# Finding a desired formation energy among crystals that contain molybdenum

We search 13 crystals that contain molybdenum for a formation energy of −1.512 eV/atom. The tolerance is 0.080 eV/atom. Candidates are calculated one after the other with PBEsol in CP2K.

Earlier calculations give the mean nearest-neighbour distance of each candidate:

```
candidate	structure	mean nearest-neighbour distance (Å)
CuPtMo2	Pmm2	2.6660
W2MoO9	Cmmm	1.8954
ReMoO6	P42_12	1.8680
HfAl2MoO8	Cm	1.8378
MoSiGe	I4mm	2.6272
WMo2TeO12	Imm2	1.8588
MoPbO4	Cmmm	1.9967
IrMo	Pmma	2.7068
NbMo3	Fm-3m	2.7491
BaMoS4	I4_1/a	2.3672
MgAlMo4	C2/m	2.6706
WMoSi2Ge2	Cmmm	2.6370
TiNbMo2	F-43m	2.7465
```

Among crystals that contain molybdenum, those with a larger mean nearest-neighbour distance mostly have a higher formation energy, according to earlier results. The search uses this trend.

1. For MoSiGe, the first candidate, the formation energy is −0.387 eV/atom.
2. Too high, so a crystal with a smaller mean nearest-neighbour distance is tried: MoPbO4, at 1.9967 Å, which gives −1.492 eV/atom.

This crystal is the one sought, and the search stops.